## Identifying one of the films that contain selenium with a specified net spin moment per atom

Target for this search: a net spin moment per atom of 0.490 μB, within 0.030 μB, among 13 films that contain selenium. The candidates are calculated one by one with PBE in the unnamed plane-wave code. The table below lists the mean nearest-neighbour distance of the candidates, taken from previous calculations.

| candidate | crystal structure | film | mean nearest-neighbour distance (Å) |
|---|---|---|---|
| Mn2In4Te3Se3(110) | – | 9 Å, Mn at the surface | 2.8611 |
| MnNiTeSe(11-20) | P3m1 | 5.8 Å | 2.4354 |
| Ru3W3Se2O10(100) | – | 10 Å, Se at the surface | 1.9994 |
| Ti3BSe2(001) | – | 9 Å, B at the surface | 2.4148 |
| ErTlTeSe(11-20) | R3m | 4.3 Å | 2.8841 |
| Fe3Se4(010) | C2/m | 6.8 Å | 2.3148 |
| Cu3SeO2(101) | – | 8 Å, Se at the surface | 1.9895 |
| Ti3SeS2(10-10) | – | 8 Å, Se at the surface | 2.4261 |
| CrNiTeSe(11-20) | – | 8 Å, Se at the surface | 2.5130 |
| FeCuSeO(11-20) | P3m1 | 7.0 Å | 2.0392 |
| Ti3Se2S(001) | – | 9 Å, S at the surface | 2.5094 |
| MnZn4Se5(11-20) | R3m | 8.2 Å | 2.4368 |
| V2SeO3(100) | – | 9 Å, Se at the surface | 1.9418 |

In earlier work on films that contain selenium, crystals with a larger mean nearest-neighbour distance have mostly shown a larger net spin moment per atom. The next candidate is chosen with this in mind. First, Ru3W3Se2O10(100) was calculated, giving 0.109 μB. The value lies below the target. The next calculation was for Ti3BSe2(001), which has a larger mean nearest-neighbour distance (2.4148 Å), and the result was 0.086 μB. For Ti3BSe2(001), the result moved in the wrong direction. This shows that the mean nearest-neighbour distance is not all that matters. The search continues with the remaining candidates. As the value is too low, the search moved to a larger mean nearest-neighbour distance, choosing Mn2In4Te3Se3(110) (2.8611 Å). The calculation gave 0.784 μB. The value lies above the target. The next calculation was for CrNiTeSe(11-20), which has a smaller mean nearest-neighbour distance (2.5130 Å), and the result was 0.682 μB. As the value is too high, the search moved to a smaller mean nearest-neighbour distance, choosing Ti3SeS2(10-10) (2.4261 Å). The calculation gave 0.271 μB. The straight line through the two latest results met the target at a mean nearest-neighbour distance of about 2.4724 Å, and MnZn4Se5(11-20), at 2.4368 Å, was the nearest candidate left. It gave 0.500 μB. This identifies the crystal in question, and no further candidates were examined.